Choosing the pressure that gives Si3Sn4C9 (P3m1) a target lattice parameter a

The aim is to find the pressure at which the lattice parameter a of Si3Sn4C9 (P3m1) reaches 2.9401 Å within 0.0030 Å. Each run uses rVV10 in the unnamed code. Only the settings 0, 2, 4, 6 and 8 GPa are available for calculation.

Run 1 is at 0 GPa and gives 2.9910 Å.

The last result was too high. The relevant physical fact is that pressure usually shortens the lattice parameters. Accordingly, 2 GPa was chosen next. This run gave 2.9752 Å.

Drawing a straight line through the last two runs gives about 6.4 GPa. At 6 GPa, the nearest available setting, the result is 2.9478 Å.

A straight line through the last two runs reaches the target at about 7.1 GPa. The nearest available setting is 8 GPa, which gives 2.9350 Å.

The search ends without a setting that meets the tolerance. The two neighbouring settings 6 GPa and 8 GPa bracket the target of 2.9401 Å. Their results both lie outside the tolerance. The closest result is 2.9350 Å, obtained with 8 GPa. Interpolating linearly between them gives about 7.2 GPa.